For Al4AsP3 (R3m), a band gap of 2.05 eV is targeted, with a tolerance of 0.07 eV. The share of As replaced by Sb is varied, and each setting is calculated with HSE06@PBE in GPAW 26.7.0. The crystal structures had been relaxed with r2SCAN before these calculations. The calculations are available only at the following settings: 0, 33.3, 66.7 and 100 %.

At 66.7 %, the result is 1.17 eV. Since the value is too low and one run gives no direction, the next run is at 0 %. It yields 2.03 eV. The result meets the target of 2.05 eV within the tolerance. No further run is needed, and the search ends after two runs.